The search covered 13 crystals of space group R-3m, and the aim was an effective electron mass of 0.483 mₑ, within 0.020 mₑ. The effective electron mass was obtained for each candidate in turn with SCAN in VASP 6.6.1. The table below lists the minimum direct gap of the candidates, taken from earlier calculations.

```
candidate	minimum direct gap (eV)
CuScO2	2.493
ScAuTe2	1.012
ZrHfO4	4.116
B6O	2.146
NaNbN2	1.418
RbBiO2	1.797
K4ZnP2	1.394
AlCuO2	2.837
CaCN2	4.732
RbBiSe2	1.625
GaCuO2	2.177
ScInN2	2.973
ScAuO2	2.033
```

Earlier results for crystals of space group R-3m had shown that those with a larger minimum direct gap mostly had a larger effective electron mass, and this guided the choice.

Starting with ZrHfO4, the calculation gave 0.933 mₑ.

As the value was above the target, ScAuO2 was calculated next, having a smaller minimum direct gap, 2.033 eV. It gave 0.368 mₑ.

A straight line through the last two results put the target at a minimum direct gap of about 2.457 eV. Of the candidates left, CuScO2 came nearest, at 2.493 eV, and it gave 0.691 mₑ.

A linear estimate from the last two results placed the target near a minimum direct gap of 2.197 eV. The closest remaining candidate was GaCuO2, with 2.177 eV, which gave 0.478 mₑ.

This crystal was therefore the one sought, and the search ended after four runs.